The question is at which biaxial strain in the (0001) plane the mean nearest-neighbour distance of W2TeSe3 (P3m1) reaches 2.6079 Å. A tolerance of 0.0005 Å is allowed. Calculations with optB88-vdW in CP2K 2026.2 answer it. Only the following settings can be computed: -0.5, 0, +0.5 and +1 %.

We start at 0 %. The result is 2.6008 Å. The value so far is too low. We know that stretching a crystal usually moves its atoms apart. The next setting is therefore +1 %. It gives 2.6079 Å. That lies within the tolerance. The search took two runs.